# Locating the biaxial strain in the (11-20) plane at which SiGe (P3m1) attains a required volume per atom

Using GPAW with PBEsol, we determined which biaxial strain in the (11-20) plane brings the volume per atom of SiGe (P3m1) to 21.034 Å³, allowing a deviation of 0.090 Å³. Runs are available at -3, -1.5, 0, +1.5 and +3 % and at no other settings.

Starting at +1.5 %, we obtain 21.942 Å³.

Given that stretching a crystal usually gives it more volume, and that the value found so far is too high, the search continues at -1.5 %. The result there is 20.976 Å³.

This lies within the tolerance, and the search ends here.

Exactly 21.034 Å³ would be expected near -1.32 %, as estimated by interpolation between the runs.